Question: which of 12 crystals of three elements has a Debye temperature of 805.9 K, within 40.0 K? The Debye temperature is calculated with r2SCAN in VASP 6.6.1, one candidate at a time. Volume per atom for each candidate, from earlier calculations:

```
candidate                  volume per atom (Å³)
Ga2InP3 (P3m1)                             22.0
AlInAs2 (P-4m2)                            25.5
TiNbN2 (Pmm2)                              10.3
B3P2N (P3m1)                                9.8
Cd4Te3S (Pmm2)                             32.5
CdHgS2 (P4/mmm)                            20.8
CsSbO3 (cubic perovskite)                  14.1
HgCdSe2 (R3m)                              29.3
NiRuSi (half-Heusler)                      13.6
AlBN2 (P3m1)                                8.2
AlGaO3 (R3c)                                9.1
YNiSb (half-Heusler)                       21.2
```

For crystals of three elements, earlier results indicate that the Debye temperature is mostly lower where the volume per atom is larger. The search uses this to decide which candidate to try.

The first candidate is Cd4Te3S. Its Debye temperature is 172.2 K. Too low. Next is a crystal with a smaller volume per atom, CdHgS2 at 20.8 Å³. Result: 229.9 K. Below the target. A smaller volume per atom is needed, so AlBN2 comes next, with 8.2 Å³. Its result is 1089.8 K. A straight line through the last two results puts the target at a volume per atom of about 12.4 Å³. Of the candidates left, NiRuSi comes nearest, with 13.6 Å³. It gives 128.1 K. A straight line through the last two points meets the target near a volume per atom of 9.8 Å³. Among those left, B3P2N is nearest with 9.8 Å³. Its result is 1088.5 K. By a straight line through the two latest results, the target lies near a volume per atom of 10.9 Å³. TiNbN2 is closest among the rest, at 10.3 Å³, and gives 782.5 K. This is the one that was looked for, with the target of 805.9 K met.